We look among 11 crystals of space group P3m1 for one with an elastic constant C12 of 21.4 GPa, within 1.0 GPa. The candidates are calculated one after the other with rev-vdW-DF2, using VASP. Earlier calculations give the mean nearest-neighbour distance for every candidate, as set out in the following table.

\begin{tabular}{lr}
\hline
candidate & mean nearest-neighbour distance (Å) \\
\hline
HfPtS4 & 2.470 \\
ZrSeS & 2.608 \\
TiWSe2S2 & 2.462 \\
CdPb2Cl6 & 2.835 \\
HfSeS & 2.586 \\
BaIBr & 3.309 \\
PbIBr & 3.127 \\
Al2TeSe & 2.566 \\
TiSeS & 2.461 \\
HfSnS4 & 2.567 \\
Ag2PbSbI & 2.874 \\
\hline
\end{tabular}

Since earlier results for crystals of space group P3m1 show the elastic constant C12 mostly to be lower when the mean nearest-neighbour distance is larger, the candidates are chosen with this in mind.

For the first candidate, HfPtS4, the elastic constant C12 comes out at 40.4 GPa. That is too high, so the next candidate is a crystal with a larger mean nearest-neighbour distance: CdPb2Cl6, whose mean nearest-neighbour distance is 2.835 Å. It gives 20.6 GPa. This crystal meets the requirement, and the search is complete.